Take 15 films with (11-20) faces that contain nitrogen. We look for an electron affinity of 2.65 eV, with a tolerance of 0.10 eV. We calculate one crystal after another with PBE in SIESTA 5.4.2. The table below lists the band gap for each candidate. These values come from earlier calculations.

| candidate | crystal structure | film | band gap (eV) |
|---|---|---|---|
| MgSiN2(11-20) | P3m1 | 7.8 Å | 1.7 |
| BN(11-20) | wurtzite | 10.2 Å | 4.0 |
| Al2InN3(11-20) | P3m1 | 9.8 Å | 1.2 |
| ZnSiN2(11-20) | P3m1 | 6.1 Å | 1.4 |
| Y2ScGaN4(11-20) | – | 8 Å, Ga at the surface | 1.3 |
| AlInSbN(11-20) | P3m1 | 3.9 Å | 1.5 |
| Ga2AsN(11-20) | P3m1 | 7.3 Å | 0.6 |
| GaAl3N4(11-20) | R-3m | 7.3 Å | 0.2 |
| AlN(11-20) | wurtzite | 9.3 Å | 3.0 |
| Ga5In10As11N4(11-20) | – | 11 Å, N at the surface | 0.2 |
| Y2ScBiN4(11-20) | – | 8 Å, Bi at the surface | 1.4 |
| GaInN2(11-20) | – | 7 Å, Ga at the surface | 1.0 |
| AlWN2(11-20) | P3m1 | 6.0 Å | 0.3 |
| InN(11-20) | – | 7 Å, In at the surface | 0.6 |
| ScInN2(11-20) | – | 7 Å, Sc at the surface | 1.5 |

Earlier results give us a hint for films with (11-20) faces that contain nitrogen. Those with a larger band gap mostly have a smaller electron affinity. We let this guide the choice.

The first candidate is GaAl3N4(11-20). Its electron affinity comes out at 4.28 eV.

Above target. We go to MgSiN2(11-20), with its larger band gap of 1.7 eV, and get 2.96 eV.

The result is too high, so the next band gap should be larger. AlN(11-20) has 3.0 eV. It gives 2.84 eV.

Too high. We move to BN(11-20), whose band gap is larger at 4.0 eV. That gives 2.68 eV.

This is close enough to 2.65 eV. So this crystal is the one we wanted.